**Value of the pressure for a chosen lattice parameter a in MgZrAl2O6 (R32)**

The task is to find the pressure at which MgZrAl2O6 (R32) has a lattice parameter a of 5.125 Å, within 0.002 Å, using PBE in VASP. Calculations are available only at the following settings: 0, 1.5, 3, 4.5 and 6 GPa.

Starting at 1.5 GPa, the value comes out as 5.136 Å.

It is known that pressure usually shortens the lattice parameters. As the value is too high, the search moves to 3 GPa and obtains 5.126 Å. The result meets the target of 5.125 Å within the tolerance, so no further run is needed. The search took two runs.